## Finding the right thickness of a film with (11-20) faces for a chosen work function in NbN (WC type)

The goal is a work function of 4.16 eV for NbN (WC type), give or take 0.01 eV. The question is what thickness of a film with (11-20) faces gets there. We use r2SCAN calculations in GPAW 26.7.0 to find out. The crystal structures were relaxed beforehand with a different method, PBE. Runs were possible at a fixed set of settings only. These were 4.4, 5.9, 7.4 and 8.9 Å.

The search begins at 4.4 Å, with a result of 3.84 eV.

With 5.9 Å, the value is 4.10 eV. This setting comes next because the first run, at one end of the range, gave a value that was too low. Only one side was left to try.

We keep going the same way, to 7.4 Å. That gives 4.14 eV.

That step went the right way but not far enough. So we go on to 8.9 Å. It gives 4.16 eV.

The value is within the tolerance. No further runs are needed.

Here are all the runs from this search, in the order they were carried out.

\begin{tabular}{lr}
\hline
thickness (Å) & work function (eV) \\
\hline
4.4 & 3.84 \\
5.9 & 4.10 \\
7.4 & 4.14 \\
8.9 & 4.16 \\
\hline
\end{tabular}